MgZnO2 (P4/mmm): minimum direct gap against biaxial strain in the (100) plane

We look for the biaxial strain in the (100) plane at which MgZnO2 (P4/mmm) has a minimum direct gap of 4.31 eV. A deviation of up to 0.01 eV is accepted. Each run is a G0W0@PBE calculation with VASP. Structure relaxation was done separately, with PBE. Runs are only possible at -2.25, -1.5, -0.75 and 0 %.

We start at 0 %. The result is 4.18 eV. The opening run used one end of the settings. Its value is below what we want. Only the settings on one side can help now. With -1.5 %, the result is 4.31 eV. That is close enough to 4.31 eV. We stop after two runs.